We looked for the biaxial strain in the (0001) plane at which the mean nearest-neighbour distance of Si4GeSn3 (P3m1) comes to 2.503 Å, give or take 0.002 Å. All runs were done with N12 in VASP. Keep in mind that results exist only at -1.6, -0.8, 0, +0.8 and +1.6 %.

The search begins at −0.8 %, with a result of 2.472 Å. So far the result is too low. We know that stretching a crystal usually moves its atoms apart, so the search moves to 0 %. That run gives 2.482 Å.

A linear estimate from the last two runs points to about +1.68 %. We use +1.6 %, the closest setting available, and get 2.503 Å. It is within the tolerance, so the search is done after three runs.